At which pressure does the mean nearest-neighbour distance of Sb (bcc) reach 3.199 Å, within 0.003 Å? We answer this with PBEsol calculations in VASP. Only the settings 0, 1, 2 and 4 GPa are available, so the search is limited to these values.

The first run, at 0 GPa, gives 3.229 Å. So far the result is too high. We know that pressure usually brings the atoms closer together, so the next run uses 1 GPa. It gives 3.214 Å. A straight line through the last two runs reaches the target at about 2.0 GPa. The nearest available setting is 2 GPa, which gives 3.201 Å. That is within the tolerance, and the search ends after three runs.